## Determination of the biaxial strain in the (100) plane that yields a target band gap in NbAlO4 (C2/m)

Using VASP at the optB86b-vdW level, we search for the biaxial strain in the (100) plane at which the band gap of NbAlO4 (C2/m) equals 3.38 eV within 0.01 eV. Prior to these calculations, all structures had been relaxed using PBE. Calculations could be carried out only at 0, +1.5, +3 and +4.5 %.

At 0 %, the first result is 3.51 eV. A result that is too high at the outermost setting leaves only one direction open. The subsequent run therefore used +1.5 %, for which the value was 3.43 eV. From a linear estimate through the last two points, the target is expected near +2.4 %. We therefore run at +3 %, the closest available setting, and obtain 3.38 eV. With this result inside the tolerance, the search is complete after three runs in total.

The runs described above are listed below in the order in which they were carried out.

| strain (%) | band gap (eV) |
|---|---|
| 0 | 3.51 |
| 1.5 | 3.43 |
| 3 | 3.38 |